Searching crystals of three elements for a target longitudinal speed of sound

The task is to find, among 8 crystals of three elements, one with a longitudinal speed of sound of 7.625 km/s, to within 0.100 km/s. Each candidate is calculated separately with PET-OMat-S in UPET.

Earlier calculations give the mean nearest-neighbour distance for every candidate, as listed below.

| candidate | structure | mean nearest-neighbour distance (Å) |
|---|---|---|
| CuPd2Sb | P3m1 | 2.6376 |
| ZnBeS2 | P-4m2 | 2.1942 |
| ZrMoN2 | P-6 | 2.1099 |
| Li2FeO3 | Cmc2_1 | 1.8548 |
| TaNb3N4 | P-6m2 | 2.2216 |
| ZrV2C | Cmcm | 2.2803 |
| ThFe2Si2 | I4/mmm | 2.4586 |
| SrNiGe3 | I4mm | 2.5582 |

To choose among the candidates, we use what earlier results for crystals of three elements show: a larger mean nearest-neighbour distance mostly comes with a lower longitudinal speed of sound. The first calculation, for ZrV2C, gives a longitudinal speed of sound of 7.134 km/s. The value is too low. A smaller mean nearest-neighbour distance should help, so ZnBeS2 (2.1942 Å) is next. Its result is 6.480 km/s. This is a step in the wrong direction. For ZnBeS2 the mean nearest-neighbour distance did not predict the result well, which shows that other factors matter too. The search goes on. Since the result lies below the target, we turn to a crystal with a smaller mean nearest-neighbour distance. This is ZrMoN2, at 2.1099 Å, and it gives 7.575 km/s. This crystal is the one that was looked for, so the search ends here.